### Share of S replaced by P as a control on the lattice parameter c of Bi2S2O (P4/nmm)

The aim is to find the share of S replaced by P at which Bi2S2O (P4/nmm) attains a lattice parameter c of 13.9693 Å, to within 0.0100 Å. Calculations with r2SCAN+D3(BJ) in the unnamed code provide the answer. Runs are available at 0, 5, 12.5 and 25 % and at no other settings.

The first run, at 0 %, gives 13.9135 Å. The initial run, at the extreme setting, undershoots. Since nothing lies further out, the search continues inward with 12.5 %, which returns 14.0515 Å. The two most recent runs define a straight line that meets the target at about 5.1 %. The run at 5 %, the nearest available setting, gives 13.9703 Å. The search ends at 5 %, where 13.9703 Å meets the target after three runs.